Here we search 13 crystals that contain ruthenium for a density of 5.582 g/cm³. The tolerance is 0.300 g/cm³. We calculate one candidate after the other with r2SCAN+rVV10 in VASP 6.6.1.

For each candidate we already know the mean atomic mass. The table lists it.

| candidate | structure | mean atomic mass (u) |
|---|---|---|
| Ni2RuSi6 | I4/mmm | 43 |
| Ba3CaRu2O9 | P-3m1 | 53 |
| RuMoSi | half-Heusler | 75 |
| Ru2SiGe | P2_1 | 76 |
| RuSe2 | Pnnm | 86 |
| RuMo | P4/mmm | 99 |
| RuSe2 | Pa-3 | 86 |
| AlRu7 | Fm-3m | 92 |
| RuO4 | P-43n | 33 |
| TaAlRu2 | P4/mmm | 103 |
| Ru3Si2 | P-6m2 | 72 |
| TaRuN | P4/nmm | 99 |
| BaRu2As2 | I4/mmm | 98 |

Earlier results for crystals that contain ruthenium show that those with a higher mean atomic mass mostly have a higher density. We use this to guide the choice.

We begin with TaAlRu2 and get 11.739 g/cm³. We are above the target. So we look for a lower mean atomic mass. Ba3CaRu2O9, at 53 u, gives 6.457 g/cm³. Using a straight line through the last two results, we aim for a mean atomic mass near 45 u. The best match left is Ni2RuSi6, at 43 u. It gives 5.281 g/cm³. So far the results point to a window. The wanted crystal should have its mean atomic mass between 43 u and 53 u. That follows from the data and from the rule we searched by. But no untried candidate sits in that window, so the search closes empty. Closest so far: Ni2RuSi6, with 5.281 g/cm³.